Finding a crystal with a wanted Young's modulus among crystals that contain magnesium

Using MACE-MPA-0 in MACE 0.3.16, I calculated the Young's modulus for one candidate at a time, to find which of 13 crystals that contain magnesium reaches 55.9 GPa within 3.0 GPa. From earlier calculations, the volume per atom of every candidate is already known. The values are as follows.

```
candidate          volume per atom (Å³)
MgCd3HgTe5 (Imm2)                36.465
MgCo4O5 (R3m)                    12.336
MgZn5S6 (R3)                     20.726
Mg7Ti (Fm-3m)                    21.925
MgRh4O8 (R3m)                    12.328
MgHgO2 (Amm2)                    13.412
MgZnCu2O4 (Pm)                   12.009
Mg3B2Se6 (Pnnm)                  22.033
MgZn6O7 (Imm2)                   12.386
MgGa4CdO8 (F-43m)                11.347
Li4MgRh2Pb (R3m)                 16.073
Mg2BeSeS2 (P3m1)                 21.626
Mg4HgSe2S3 (R3m)                 25.569
```

To choose the next candidate, I relied on earlier results for crystals that contain magnesium: those with a larger volume per atom mostly show a lower Young's modulus.

For MgZnCu2O4, the first candidate, the result was 73.8 GPa.

That is too high, so I took a crystal with a larger volume per atom next: Li4MgRh2Pb, with a volume per atom of 16.073 Å³. It gave 54.2 GPa.

This crystal is therefore the one sought, found after two runs.